We run the unnamed code with PBEsol at several values of the strain along [001] under uniaxial stress until the Fermi velocity of NiSi2 (fluorite) lies within 0.01 ×10⁵ m/s of 6.52 ×10⁵ m/s. Runs are possible only at -3, -2, -1 and 0 %, and the search therefore stays within this set.

The first run, at 0 %, gives 6.58 ×10⁵ m/s. The first run uses the outermost setting and returns a value that is too high, so every remaining candidate lies on one side of it. The next run uses −2 % and gives 6.50 ×10⁵ m/s.

With the target bracketed by −2 % and 0 %, we test −1 % in between and find 6.55 ×10⁵ m/s. Between the adjacent settings −2 % and −1 % the result passes the target of 6.52 ×10⁵ m/s, but neither value is close enough. The best available is −2 %, which gives 6.50 ×10⁵ m/s. A linear estimate puts the target at about −1.6 %.

We collect every run from the steps above in the following table, in the order of execution.

\begin{tabular}{lr}
\hline
strain (\%) & mean Fermi velocity (×10⁵ m/s) \\
\hline
0 & 6.58 \\
-2 & 6.50 \\
-1 & 6.55 \\
\hline
\end{tabular}